The maximum zone-centre phonon frequency without LO shift of crystals of space group P2/m: finding a match to a target

The task: find which of 13 crystals of space group P2/m reaches a maximum zone-centre phonon frequency without LO shift of 335 cm⁻¹, within 4 cm⁻¹, calculating one candidate at a time with PBE+D3(BJ) in the unnamed code. Earlier calculations give the mean nearest-neighbour distance of each candidate:

| candidate | mean nearest-neighbour distance (Å) |
|---|---|
| TiPtSe2S2 | 2.457 |
| ZrPtSe4 | 2.582 |
| ZrPtSe2S2 | 2.497 |
| PtSnSe2S2 | 2.479 |
| As4Te3S3 | 2.581 |
| TaSnS4 | 2.487 |
| InCuBr4 | 2.670 |
| HfPtSe2S2 | 2.491 |
| ZrPtS4 | 2.451 |
| VSnS4 | 2.407 |
| Al2PBrCl2 | 2.263 |
| PtSnS4 | 2.430 |
| ZrHfS4 | 2.543 |

The choice is guided by earlier results for crystals of space group P2/m: where the mean nearest-neighbour distance is larger, values of maximum zone-centre phonon frequency without LO shift are mostly lower.

The search starts with As4Te3S3: 280 cm⁻¹. Too low. Moving to a smaller mean nearest-neighbour distance, the next candidate is ZrPtSe2S2 (2.497 Å), which yields 310 cm⁻¹. Through the last two results, a straight line meets the target near a mean nearest-neighbour distance of 2.427 Å. PtSnS4, with 2.430 Å, is closest of those left and gives 332 cm⁻¹. The search therefore ends here with the crystal sought.